**Searching crystals of space group Cm for a given effective electron mass**

Which of 11 crystals of space group Cm has an effective electron mass of 1.613 mₑ, within 0.020 mₑ? The effective electron mass was calculated for one candidate at a time with PBE in CP2K. All calculations start from structures relaxed with PBEsol. For each candidate, the band gap has already been calculated. These values are collected below.

```
candidate     band gap (eV)
Si5SnC6                 0.9
CaAlTlN2                1.4
CaInTlN2                0.3
Sc2AlInN4               1.3
K4AgAuP2                1.0
Sc3AlO6                 3.7
ZrSnPb2O6               2.4
CaGaTlN2                0.6
Ca5CdO6                 2.5
Y3AlGa2In2N8            1.3
Ga7As3P4                1.2
```

Earlier results for crystals of space group Cm show that those with a larger band gap mostly have a larger effective electron mass. This tendency guides the choice of the next candidate. The first candidate is Si5SnC6, whose effective electron mass comes out as 0.288 mₑ. As the result falls short of the target, the search moves to a larger band gap. The next candidate, Sc3AlO6 (3.7 eV), yields 1.620 mₑ. This crystal meets the target within the tolerance and is the one sought.